**Finding the biaxial strain in the (001) plane that brings Ti2SnPb3O9 (P4mm) to a chosen minimum direct gap**

We look for the biaxial strain in the (001) plane that brings the minimum direct gap of Ti2SnPb3O9 (P4mm) to 1.961 eV, within 0.030 eV, using PBEsol calculations in Quantum ESPRESSO. We can compute the crystal only at -1.5, -0.75, 0, +0.75 and +1.5 %.

A first calculation at -1.5 % yields 2.530 eV.

No setting lies past the first one, and that first run gives a value that is too high. The search therefore turns to the remaining side and tries -0.75 %, which produces 2.291 eV.

A linear estimate places the target around +0.29 %. We take the nearest setting, 0 %, and obtain 2.104 eV.

Drawing a straight line through the two latest points puts the target near +0.57 %. At +0.75 %, the nearest setting we can use, the value is 1.970 eV.

This result lies close enough to the target of 1.961 eV, and the search ends after four runs.

For reference, the table gathers all of these runs in the order they happened.

```
strain (%)  minimum direct gap (eV)
-1.5                          2.530
-0.75                         2.291
0                             2.104
0.75                          1.970
```